# Finding the biaxial strain in the (010) plane that gives Sc5Al2P7 (C2/m) a chosen volume per atom

The aim is to find the biaxial strain in the (010) plane that brings the volume per atom of Sc5Al2P7 (C2/m) to 18.25 Å³, to within 0.06 Å³. Calculations use PBEsol in VASP. The available settings are -2, -1, 0, +1 and +2 %, and runs are limited to these.

At -1 %, the first result is 17.35 Å³. The value so far is too low. Since stretching a crystal usually gives it more volume, the next run uses 0 %, which gives 17.63 Å³. Linearly, the last two runs point to about +2.2 %. Running at +2 %, the nearest available, yields 18.21 Å³. The target of 18.25 Å³ is thus met within the tolerance after three runs.

Each of the runs just described is listed below, in the order in which it was made.

```
strain (%)	volume per atom (Å³)
-1	17.35
0	17.63
2	18.21
```